This search looks for the share of C replaced by Si at which the lattice parameter c of Zr3C2 (R3m) comes to 24.4936 Å, within 0.0200 Å. Each run uses PBE in VASP 6.6.1. Only the values 0, 7.14, 12.5 and 25 % can be sampled in the calculations.

At 0 %, the first run gives 24.4011 Å. Run one used the outermost setting, and the value came out too low. The remaining settings are all on one side. The search moved to 12.5 %. This run gave 24.4990 Å. The result is within the tolerance, so the search stops. In total we made two runs.